Which of 13 crystals of space group Imm2 that contain tellurium has a density of 5.766 g/cm³, within 0.080 g/cm³? To answer this, we calculate the density with PET-OMAD-S in UPET, one candidate at a time. The table below gives the known mean atomic mass of each candidate.

| candidate | mean atomic mass (u) |
|---|---|
| Cd2HgTe2S | 118.78 |
| Cd2PbTe2Se | 127.70 |
| ZnCd2Te3 | 112.17 |
| Cd5TeSe4 | 100.55 |
| Zn2BeTe3 | 87.10 |
| GeSb2Te2Se2 | 104.18 |
| MgZn2Cd2Te5 | 101.79 |
| Sc2GeTe2SeS | 75.54 |
| Mg4Cd4Te3SeS4 | 71.05 |
| Cd2HgTe3 | 134.70 |
| Zn2PbTe2Se | 112.02 |
| In3BiTe4Se2 | 122.18 |
| BiSb3Te5Se | 129.12 |

In earlier results for crystals of space group Imm2 that contain tellurium, the mean atomic mass and the density have mostly risen together, so that a higher mean atomic mass usually means a higher density. We follow this pattern when choosing the next candidate.

For the first candidate, Cd2HgTe2S, the density is 6.363 g/cm³.

This is above the target. A lower mean atomic mass should help. GeSb2Te2Se2 has a mean atomic mass of 104.18 u, and its result is 6.083 g/cm³.

A straight line through the last two results puts the target at a mean atomic mass of about 87.65 u. Of the remaining candidates, Zn2BeTe3 comes nearest, with 87.10 u, and gives 5.580 g/cm³.

A linear estimate from the two most recent results suggests a mean atomic mass of roughly 93.42 u. The closest candidate left is Cd5TeSe4, at 100.55 u, which yields 5.705 g/cm³.

This crystal therefore meets the target, and the search stops after four runs.